**Picking one of the crystals of space group R3m by its longitudinal speed of sound**

The target was a longitudinal speed of sound of 5.23 km/s, within 0.08 km/s, and the candidates were 11 crystals of space group R3m. I calculated them one at a time with MACE-MPA-0 in MACE. Here is the mean atomic mass for each candidate, which was known beforehand.

```
candidate    mean atomic mass (u)
SnSb7                         121
InBP2                          47
Ge4Sn                          82
LaCeZn17                       73
Mg3AlGaO6                      24
Ge9Pb                          86
BeHgS2                         68
Al5B2As5P2                     42
Al2Ga3As2N3                    45
CaMgPt3O8                      60
CdSnN2                         65
```

Earlier results for crystals of space group R3m showed that those with a higher mean atomic mass mostly had a lower longitudinal speed of sound, so I used that to guide the choice.

1. I started with CdSnN2, which gave 5.09 km/s.
2. The result fell short, so the next pick was CaMgPt3O8, which has a lower mean atomic mass (60 u). That gave 4.69 km/s.
3. The step to CaMgPt3O8 led away from the target, against expectation, so the mean atomic mass did not tell the whole story. The search continued. Since the value was too low, I went for InBP2, with a lower mean atomic mass of 47 u. It came out at 4.88 km/s.
4. Too low, so I moved to a lower mean atomic mass and tried Al5B2As5P2, whose mean atomic mass is 42 u. The result was 6.09 km/s.
5. Too high, so I moved to a higher mean atomic mass and tried Al2Ga3As2N3, whose mean atomic mass is 45 u. The result was 5.23 km/s.

The result was within the tolerance, so the search among the crystals ended here after five runs.